This search covers 14 crystals of three elements and targets an effective electron mass of 0.461 mₑ within 0.030 mₑ. The effective electron mass is calculated for each candidate in turn, with RPBE in VASP 6.6.1. We start from the band gap of the candidates, as found in earlier calculations.

```
candidate,structure,band gap (eV)
Al4As3P,Pmm2,1.46
RbYS2,R-3m,2.52
B2PN,P3m1,0.59
YTlS2,R-3m,1.64
Ti2N2O,Cmc2_1,2.03
Sc2SO2,I4/mmm,1.76
B2SbAs,R3m,0.77
Al5InAs6,P31m,1.31
Si22GeSn,P1,0.58
SrHfO3,P4/mbm,3.73
YAgS2,R-3m,2.18
Si2PbN4,I-42d,0.63
AlBP2,P3m1,0.59
WSnO5,Pmc2_1,0.80
```

In earlier results for crystals of three elements, candidates with a larger band gap were mostly those with a larger effective electron mass. This informs which one we try next.

The first result, for Sc2SO2, is 5.001 mₑ. To bring the value down, the search moves to a smaller band gap and takes Si22GeSn (0.58 eV), which gives 0.287 mₑ. Drawing a straight line through the latest two results gives a band gap of about 0.62 eV. We calculate Si2PbN4 (0.63 eV) and obtain 0.247 mₑ. For Si2PbN4, the value went the wrong way despite its band gap, which shows that other factors matter too. The search goes on. Since the value falls short, we try WSnO5, whose band gap is larger at 0.80 eV. It gives 0.474 mₑ. This crystal is the one we were looking for, and the search ends here after four runs.